Among 11 crystals of space group P4/mmm that contain oxygen, which has a band gap of 3.64 eV, within 0.20 eV? To find out, we calculated the band gap of one candidate at a time with r2SCAN in VASP 6.6.1.

For each candidate, the formation energy is already known from earlier calculations, as listed below.

```
candidate   formation energy (eV/atom)
SrCuO2                          -1.953
SrCaHf2O6                       -3.654
La2YAl3O9                       -3.649
Mg2ZnGeO4                       -1.933
Ba2SrZr3O9                      -3.634
BaTa2PbO6                       -2.706
Sr2CaRu3O9                      -2.034
TaO2F                           -3.140
BaSr2Ge3O9                      -2.437
Ba2SrSn3O9                      -2.494
LuNbPb2O6                       -2.421
```

Earlier results for crystals of space group P4/mmm that contain oxygen show that those with a higher formation energy mostly have a smaller band gap. We use this to guide the choice of candidates.

We started with Ba2SrSn3O9, which gives 1.72 eV. This is below the target, so we turned to TaO2F, whose formation energy of -3.140 eV/atom is lower. Its result is 1.96 eV. This is too low, so the next candidate should have a lower formation energy. We chose SrCaHf2O6, with a formation energy of -3.654 eV/atom, which gives 4.31 eV. From the last two results, a straight line suggests a formation energy of about -3.507 eV/atom. The nearest candidate still available is Ba2SrZr3O9, with -3.634 eV/atom, and its result is 3.74 eV. That matches the target of 3.64 eV, so this is the crystal sought, found after four runs.